This search concerns 11 crystals of space group R3m, of which one with a maximum zone-centre phonon frequency without LO shift within 20.0 cm⁻¹ of 217.1 cm⁻¹ is to be found. Each candidate is evaluated separately in the unnamed code with PBEsol.

The table below lists the bulk modulus of the candidates, as determined in earlier calculations.

| candidate | bulk modulus (GPa) |
|---|---|
| NbRuCN | 270.16 |
| ZnSnAsP | 62.16 |
| MgAlInO4 | 165.69 |
| Al2GaIn2As5 | 63.76 |
| B5SbAs3P | 135.41 |
| CdTe | 41.20 |
| ZrNbMoC2 | 233.21 |
| ZnAlSbTe | 51.25 |
| Al7Sb6As | 55.45 |
| Zn5Te2Se2S | 59.18 |
| Zn5Hg2Te6S | 48.70 |

In earlier results for crystals of space group R3m, the bulk modulus and the maximum zone-centre phonon frequency without LO shift mostly rise together: a higher bulk modulus goes with a higher maximum zone-centre phonon frequency without LO shift. This trend is used in selecting the next candidate.

Starting with B5SbAs3P, a value of 760.8 cm⁻¹ was obtained. Since the value was above the target, CdTe was tried next, with a lower bulk modulus of 41.20 GPa. The result was 156.0 cm⁻¹. Joining the last two results by a straight line, the target corresponds to a bulk modulus of approximately 50.72 GPa. The calculation for ZnAlSbTe, the nearest remaining candidate at 51.25 GPa, gave 318.4 cm⁻¹. To bring the value down, the search moved to a lower bulk modulus: Zn5Hg2Te6S, with 48.70 GPa, gave 305.4 cm⁻¹. The search was ended without a match. On the basis of the results so far and the rule that guided the search, the wanted crystal is expected to have a bulk modulus between 41.20 GPa and 48.70 GPa, but none of the untried candidates falls in that range. The closest result was obtained for CdTe, at 156.0 cm⁻¹.